Selecting crystals of three elements by band gap

This entry searches 13 crystals of three elements for a band gap of 3.2 eV within 0.2 eV. Each candidate is calculated in turn with HSE03 in VASP 6.6.1. All crystal structures are those relaxed with PBE before the present runs.

Each candidate with its known mean atomic mass:

```
candidate         mean atomic mass (u)
Li2SiO3 (Cmc2_1)                 14.99
AlInO3 (R-3c)                    37.96
Pb5TeS4 (R-3m)                  129.18
HfSiC2 (P6_3mc)                  57.65
Mg3CdS4 (Pm-3m)                  39.20
TaNbO5 (Cm)                      50.55
Sn4SeS7 (R3m)                    64.85
CdPbTe2 (P3m1)                  143.70
Ga5BAs6 (Cm)                     67.41
AlIn3As4 (P3m1)                  83.89
ZrSi2O6 (C2)                     27.04
TaNbP2 (Pc)                      83.95
TiSiO4 (P6_3mc)                  23.32
```

The candidates are crystals of three elements. Earlier results for crystals of three elements indicate that a higher mean atomic mass mostly comes with a smaller band gap, and this guides which candidate is tried.

The first candidate is Pb5TeS4, with a band gap of 0.9 eV. Too low: the search moves to a lower mean atomic mass, choosing TaNbP2 (83.95 u). The result is 0.0 eV. With TaNbP2, the result moved the wrong way despite its mean atomic mass. Other factors play a part, and the search goes on. The next candidate, ZrSi2O6, has a lower mean atomic mass of 27.04 u and gives 6.5 eV. By linear estimate from the last two results, the target lies near a mean atomic mass of 55.93 u. The closest remaining candidate, HfSiC2 at 57.65 u, gives 1.6 eV. Linear estimate: a mean atomic mass of about 47.65 u. The nearest remaining candidate, TaNbO5 (50.55 u), gives 3.3 eV. This matches the target of 3.2 eV within the tolerance, so the crystal is the one looked for.